# The mean nearest-neighbour distance of crystals that contain oxygen and the choice of a suitable crystal

Using SevenNet-l3i5 in SevenNet 0.13.0, the mean nearest-neighbour distance is calculated for one candidate after another, in order to find which of 9 crystals that contain oxygen reaches 1.93 Å within 0.02 Å.

The table below lists the mean atomic mass of each candidate, which is already known.

| candidate | structure | mean atomic mass (u) |
|---|---|---|
| LaLuAl2O6 | I-42m | 46.4 |
| TiRuBi2O6 | P4/mmm | 66.3 |
| Ca4SbPO | I4mm | 47.0 |
| ZrHf2SnO8 | R3m | 57.9 |
| ZnO | P4_2/mnm | 40.7 |
| ZnN2O6 | Pa-3 | 21.0 |
| ZnAl2O4 | spinel | 26.2 |
| DyBi2O4F | P4/mmm | 82.9 |
| SiPb6O8 | P6_3mc | 93.3 |

Since earlier results for crystals that contain oxygen show that a higher mean atomic mass mostly accompanies a larger mean nearest-neighbour distance, this relation serves as a guide in choosing among the candidates.

For TiRuBi2O6, the first candidate, the calculation gives 2.13 Å. The value is too high. Taking Ca4SbPO next, whose mean atomic mass is 47.0 u and thus lower, gives 2.60 Å. The rule of thumb fails for Ca4SbPO, whose result moved away from the target. The mean atomic mass is thus not decisive on its own, and further candidates are calculated. To lower the result, the search moves to a lower mean atomic mass: ZnN2O6, with 21.0 u, gives 1.36 Å. A straight line through the last two results puts the target at a mean atomic mass of about 33.0 u. Of the crystals left, ZnAl2O4 comes nearest, with 26.2 u. It gives 1.94 Å. The search is thus complete: this crystal meets the requirement within the tolerance.